### Finding the biaxial strain in the (001) plane that gives Zn5HgSe6 (Pm) a desired density

Here the question is at which biaxial strain in the (001) plane the density of Zn5HgSe6 (Pm) comes to 5.457 g/cm³ (within 0.010 g/cm³). Calculations with SevenNet-l3i5 in SevenNet provide the answer. Runs are available at -1, 0, +1 and +2 % and at no other settings.

At 0 %, the starting point, the result is 5.593 g/cm³.

The value so far is too high. Since stretching a crystal usually lowers its density, the next run moved to +1 %, which gave 5.525 g/cm³.

Following a straight line through the two most recent runs, we expect the target around +2.0 %. At +2 %, the nearest available setting, we obtain 5.459 g/cm³.

This is close enough to 5.457 g/cm³ to satisfy the tolerance, and the search stops at this point.